The pressure at which SrZrAl2O6 (R32) reaches the wanted lattice parameter a

In this part we want to find the pressure at which the lattice parameter a of SrZrAl2O6 (R32) reaches 5.21 Å, within 0.01 Å. To answer this we ran calculations with PET-MAD-S 1.6 in UPET. Our choice was restricted to the settings we could actually run, which were 0, 3, 6 and 12 GPa.

The run at 3 GPa comes out at 5.24 Å. Since pressure usually shortens the lattice parameters and our value was too high, it made sense to try 6 GPa next. That run gave 5.21 Å. We stopped here, since this result is within the tolerance. In total the search took two runs.